# Search for a target maximum zone-centre phonon frequency without LO shift among crystals that contain copper

Calculations with PBEsol in the unnamed code, carried out for one candidate at a time, are used to find which of 11 crystals that contain copper has a maximum zone-centre phonon frequency without LO shift of 354.37 cm⁻¹ within 6.00 cm⁻¹.

The table below lists the candidates together with their known mean atomic mass.

| candidate | mean atomic mass (u) |
|---|---|
| Al2CuAsS2 (I-4m2) | 43 |
| Cu2AuSn3 (C2/m) | 113 |
| Sr2NiCuP2 (P-6m2) | 60 |
| Cu2ZnSnS4 (I-42m) | 55 |
| Al4CoNi2Cu (Pmmm) | 43 |
| Ti2CuRu (P4mm) | 65 |
| Al2Ni5Cu (I4/mmm) | 51 |
| Cu3AgPt2 (P3m1) | 115 |
| Cu2AgPSe4 (I-42m) | 73 |
| TiZnCuAgS4 (I-4) | 52 |
| Al5CuSe8 (F-43m) | 59 |

For crystals that contain copper, previous results show a lower maximum zone-centre phonon frequency without LO shift in most cases where the mean atomic mass is higher. This relation directs the search.

Al4CoNi2Cu is taken first and gives 373.43 cm⁻¹. This is too high, so a crystal with a higher mean atomic mass is taken next: Al2Ni5Cu, whose mean atomic mass is 51 u. It gives 353.29 cm⁻¹. With its result inside the tolerance, this crystal is the one sought, and no further candidates are examined.